Search over thickness of a film with (100) faces for a target net spin moment per atom of MnFe5 (C2/m)

The aim was to find the thickness of a film with (100) faces at which the net spin moment per atom of MnFe5 (C2/m) reached 1.979 μB, within 0.009 μB. This was determined by calculations with PBEsol in the unnamed code. No settings other than 3.4, 6.8, 10.2 and 13.6 Å could be used for the runs.

The search began at 13.6 Å, where the result was 1.954 μB.

Because the opening run sat at an extreme of the range and its result fell short of the target, the search continued from the one side left open. Setting 10.2 Å was tried next and yielded 1.976 μB.

As this was within the tolerance, the search stopped at that point.